Electron affinity across films with (11-20) faces: a screening study

This search covers 10 films with (11-20) faces, and the aim is an electron affinity of 2.64 eV within 0.10 eV. Candidates are calculated one by one with PBE in CP2K. The crystal structures had been relaxed with LDA before these calculations. Earlier calculations give the band gap of each candidate, as listed below.

```
candidate           crystal structure                    film  band gap (eV)
Al2InBSb4(11-20)                  R3m                  10.5 Å          0.330
Al2AsP(11-20)                    P3m1                   5.9 Å          1.120
ScZnAlO4(11-20)                   R3m                   4.8 Å          3.030
GaInSb2(11-20)                   P3m1                   8.8 Å          0.962
Al2Ga3As2P3(11-20)                R3m                   7.8 Å          1.166
GaAlP2(11-20)                    P3m1                   5.7 Å          1.181
Hg2AsI(11-20)                     R3m                   8.9 Å          1.332
Cd3Te2Se(11-20)                  P3m1                   4.5 Å          2.208
Na2YScF8(11-20)                     –  8 Å, Sc at the surface          6.544
Li5Br2Cl3(11-20)                 R-3m                   7.2 Å          4.777
```

Earlier results for films with (11-20) faces show that those with a larger band gap mostly have a smaller electron affinity, and this guides the choice. For Hg2AsI(11-20), the first candidate, the electron affinity comes out as 3.76 eV. Too high. Next comes ScZnAlO4(11-20), whose band gap is larger, at 3.030 eV, and its result is 2.61 eV. Thus the crystal being looked for is found after two runs.